Calculations with PBEsol in VASP are performed on one candidate at a time to find which of 10 crystals that contain magnesium has an effective electron mass of 0.194 mₑ, within 0.010 mₑ.

The minimum direct gap of each candidate, known from earlier calculations, is listed in the following table.

```
candidate,minimum direct gap (eV)
RbMg4ScAs4 (P2/m),0.5
Mg3Zn3Al4N8 (C2),2.1
Li2Mg2PN (R3m),0.6
MgZn5Te3Se3 (P3m1),0.6
Mg2ScNbO6 (P4/mmm),1.7
CaMgSi2O6 (R-3),5.3
Ca2MgSb2H4O10 (P-1),2.8
MgCd2S3 (P3m1),1.5
KMgP (P4/nmm),1.8
Mg6TeSeO12 (R-3),2.8
```

In earlier results for crystals that contain magnesium, crystals with a larger minimum direct gap were mostly found to have a larger effective electron mass, and this was taken into account in choosing the next candidate.

1. The first crystal examined is Mg2ScNbO6, and its effective electron mass is 0.298 mₑ.
2. The result lies above the target. Accordingly, Li2Mg2PN, whose minimum direct gap of 0.6 eV is smaller, is calculated next and gives 0.187 mₑ.

The target of 0.194 mₑ is reached within the tolerance, and the search was completed after two runs with this crystal.